The aim is to find, among 9 crystals of space group R3m, one with a minimum direct gap of 1.08 eV to within 0.07 eV. Each candidate is calculated in turn with LAK in VASP 6.6.1. All crystals entered the calculations in structures previously relaxed with PBEsol. The table below lists the mean atomic mass of each candidate, which is already known:

<table>
<tr><th>candidate</th><th>mean atomic mass (u)</th></tr>
<tr><td>YSc2Al2N5</td><td>30.3</td></tr>
<tr><td>Zn3Cd2SeS4</td><td>62.8</td></tr>
<tr><td>Ge5Te2Se2S</td><td>80.8</td></tr>
<tr><td>ZnSiN2</td><td>30.4</td></tr>
<tr><td>GaBAs2</td><td>57.6</td></tr>
<tr><td>Al3In2As2P3</td><td>55.3</td></tr>
<tr><td>Si7Ge2Sn</td><td>46.1</td></tr>
<tr><td>Zn4SnSe2S3</td><td>63.4</td></tr>
<tr><td>Al2B3N5</td><td>15.6</td></tr>
</table>

For crystals of space group R3m, earlier results link a higher mean atomic mass to a smaller minimum direct gap in most cases. Candidates are picked with this in mind.

The calculation for Al2B3N5, the first candidate, yields a minimum direct gap of 4.64 eV.

To bring the value down, the next candidate has a higher mean atomic mass. This is Zn4SnSe2S3 at 63.4 u, giving 1.12 eV.

With this, the crystal that was looked for is found.